The mean nearest-neighbour distance of KCSN (Pbcm) is to be brought to 1.7129 Å, within 0.0020 Å, by adjusting the thickness of a film with (010) faces. All runs use r2SCAN in the unnamed code. The runs were restricted to 6.6, 9.9, 13.1 and 16.4 Å, and no other settings can be evaluated.

A first calculation is made at 9.9 Å, with the result 1.7058 Å. A second run is needed to find the direction, the first value being too low. It is made at 6.6 Å and gives 1.6873 Å. Reversing direction after the last step, the next calculation is made at 13.1 Å, giving 1.7140 Å. With 1.7140 Å at 13.1 Å, the requirement is satisfied. In all, three runs were made.

The complete record of runs, in the order in which they were made, is as follows.

| thickness (Å) | mean nearest-neighbour distance (Å) |
|---|---|
| 9.9 | 1.7058 |
| 6.6 | 1.6873 |
| 13.1 | 1.7140 |